The question here is which pressure brings the band gap of YAl7N8 (P4/mmm) to 0.21 eV, within 0.01 eV. We answer it with vdW-DF-cx calculations in VASP. The atomic positions and cell shapes come from an earlier relaxation with PBEsol. The choice is limited to the settings that can actually be calculated, namely 0, 1.5, 3 and 4.5 GPa.

The first run, at 3 GPa, gives 0.26 eV. The value is above the target, and it is not yet clear which way the setting should change. At 1.5 GPa the result is 0.32 eV. A linear estimate from the last two runs points to about 4.3 GPa. The nearest setting we can use is 4.5 GPa, and it gives 0.21 eV. This meets the target of 0.21 eV within the tolerance, so no further runs are needed. In all, the search took three runs.